The aim was to find, among 15 crystals of space group R32, a crystal whose maximum zone-centre phonon frequency without LO shift is 207 cm⁻¹ to within 20 cm⁻¹. Each candidate was calculated separately using r2SCAN in the unnamed code. Earlier calculations provide the mean nearest-neighbour distance for every candidate, as shown in the following table.

```
candidate   mean nearest-neighbour distance (Å)
BaZrAl2O6                                  2.00
Au5Sn                                      2.93
YInO3                                      2.18
ScGaO3                                     1.99
LaLuIn2O6                                  2.15
ScAlO3                                     1.95
ZnSnO3                                     2.03
W3P2C                                      2.35
SrZrAl2O6                                  1.96
LaIn2BiO6                                  2.18
GaInO3                                     2.03
Pd5Sn                                      2.79
RbBe2BO3F2                                 1.60
W5Mo3                                      2.60
ScInO3                                     2.10
```

The choice of the next candidate is guided by earlier results for crystals of space group R32, in which a larger mean nearest-neighbour distance mostly coincided with a lower maximum zone-centre phonon frequency without LO shift.

The first candidate is LaLuIn2O6, with a calculated maximum zone-centre phonon frequency without LO shift of 652 cm⁻¹. Since the result is above the target, I chose a crystal with a larger mean nearest-neighbour distance, namely Pd5Sn (2.79 Å), which gave 202 cm⁻¹. This is close enough: Pd5Sn gives 202 cm⁻¹, so no further candidates were calculated.